At which pressure does the volume per atom of Y4MgZnSe8 (F-43m) reach 26.878 Å³, to within 0.050 Å³? Calculations with MACE-MPA-0+D3(BJ) in MACE are used to find out. Only the settings 0, 0.5, 1 and 2 GPa are available for calculation.

At 2 GPa, the starting point, the result is 26.203 Å³.

As things stand the result is too low. We know that pressure lowers the volume per atom, and this points towards 0.5 GPa. That setting gives 26.877 Å³.

At 0.5 GPa, with 26.877 Å³, the target of 26.878 Å³ is met. This took two runs.